At which share of P replaced by As would the density of AlGa2P3 (I-4m2) come to 3.971 g/cm³, within 0.060 g/cm³? This was determined by r2SCAN calculations in the unnamed plane-wave code. Only the settings 0, 33.3, 50, 83.3 and 100 % were available for the runs.

At 100 %, the first run gave 4.749 g/cm³. A value that was too high came from the first run, which had used the setting at the end of the range. The search therefore continued with 50 % on the only side left, and this run gave 4.181 g/cm³. A linear estimate from the last two runs put the target at about 32 %, so the next run was made at the nearest available setting, 33.3 %. It gave 3.974 g/cm³. This value was accepted as within the tolerance, which ended the search.